Among 12 crystals of space group Amm2, we look for an effective electron mass of 4.6 mₑ, allowing 0.1 mₑ. Candidates are calculated one after another with mBJ in VASP 6.6.1. Structural relaxation was done separately, with r2SCAN.

From earlier calculations, the candidates have the following values of band gap.

```
candidate     band gap (eV)
BaSn2PbO6             2.732
BaSrTi2O6             2.895
ZrHfAl4O10            5.850
CsLuTi2O6             3.298
Sc6Al3InN10           1.206
Cd2Hg2TeSeS2          0.601
YSc2Al3N6             1.798
KScZr2O6              4.426
Mg2Cd2TeSeS2          2.370
Li8GeSnO8             5.190
SrTi3Pb2O9            2.577
Sc6AlIn3N10           1.269
```

Among crystals of space group Amm2, a larger band gap has mostly gone with a larger effective electron mass in earlier results. We use this to pick candidates.

1. The first result, for KScZr2O6, is 1.7 mₑ.
2. Since the value falls short, we try ZrHfAl4O10, whose band gap is larger at 5.850 eV. It gives 4.6 mₑ.

This is the crystal we were after, which completes the search.